The question is which of 12 crystals of space group P-3m1 has a lattice thermal conductivity at 300 K of 7.8 W/(m K), within 0.5 W/(m K). We calculate the lattice thermal conductivity at 300 K one candidate at a time, with PBEsol in Quantum ESPRESSO.

The mean atomic mass is already known for each candidate, as listed below.

\begin{tabular}{lr}
\hline
candidate & mean atomic mass (u) \\
\hline
AlIn2N3 & 49.8 \\
CaZn2P2 & 46.6 \\
CaZn2N2 & 39.8 \\
Sc2InN3 & 41.1 \\
La2S3 & 74.8 \\
MgZn2O3 & 33.8 \\
MgAl2C2 & 20.5 \\
La2SeO2 & 77.8 \\
Al2GaN3 & 27.6 \\
Sc2GaN3 & 33.6 \\
Sc2AlN3 & 26.5 \\
Zr2SN2 & 48.5 \\
\hline
\end{tabular}

For crystals of space group P-3m1, earlier results suggest that where the mean atomic mass is higher, the lattice thermal conductivity at 300 K is mostly lower. That points us toward the next candidate. We start with Sc2AlN3, which gives 22.8 W/(m K). Since the value is too high, we pick a candidate with a higher mean atomic mass. That is La2S3, at 74.8 u, which yields 2.7 W/(m K). We are below the target, so we move to a lower mean atomic mass and take AlIn2N3 (49.8 u). The result is 7.5 W/(m K). The search is complete after three runs, since this crystal meets the requirement.